## Tuning the density of TiRuCN (P6_3mc) through the pressure

To find the pressure at which TiRuCN (P6_3mc) attains a density of 7.293 g/cm³, within 0.010 g/cm³, we performed a series of PBEsol calculations with VASP 6.6.1. Since runs are possible only at 0, 2, 4 and 6 GPa, the answer is restricted to these values.

The first calculation, at 4 GPa, gives 7.373 g/cm³.

It is known that pressure raises the density. As the current result was too high, this pointed to 0 GPa as the next setting, and the run there gave 7.216 g/cm³.

Drawing a straight line through the last two points suggests that the target is reached at roughly 2.0 GPa. At the nearest available setting, 2 GPa, the calculation yields 7.296 g/cm³.

This value lies within the tolerance, so the search was complete after three runs.